Selecting, from crystals that contain tungsten, a crystal of given mean nearest-neighbour distance

This section searches 13 crystals that contain tungsten for one whose mean nearest-neighbour distance equals 2.5698 Å, allowing a deviation of 0.0070 Å. Each candidate is calculated separately in GPAW 26.7.0 with PBE+D3(BJ).

The table below gives the mean atomic mass of the candidates, known before the search begins.

```
candidate  structure  mean atomic mass (u)
Nb3WSeS7        P3m1                  63.8
NbReW2S8        P3m1                  75.3
WTeSe           C2/m                 130.1
WMoSe2S2          Cm                  83.6
WMo3Se7S          Cm                  88.0
ZrW3Se8        P-6m2                 106.2
HfW2SnS8        Pmm2                  76.8
WMo3Te7Se         Pm                 120.3
TaPtW2Se8      P-6m2                 114.6
W2Sn2SeS7       P3m1                  75.7
TiNbW2S8        P3m1                  63.7
V2WMoS8         P3m1                  53.2
W2Se3S        Pmn2_1                 106.1
```

Earlier results for crystals that contain tungsten show that those with a higher mean atomic mass mostly also have a larger mean nearest-neighbour distance. This tendency guides the choice of candidates here.

As the first candidate, W2Sn2SeS7 is calculated, yielding a mean nearest-neighbour distance of 2.5111 Å.

Since the result falls short of the target, the next candidate is chosen with a higher mean atomic mass. This is WMo3Se7S, with a mean atomic mass of 88.0 u, and its calculation yields 2.4944 Å.

The value obtained for WMo3Se7S moved in the wrong direction, indicating that the mean atomic mass is not all that governs the result. Since the result falls short of the target, the next candidate is chosen with a higher mean atomic mass. This is ZrW3Se8, with a mean atomic mass of 106.2 u, and its calculation yields 2.5710 Å.

As this value is within the tolerance of the target, the search is concluded, and this crystal is the one sought.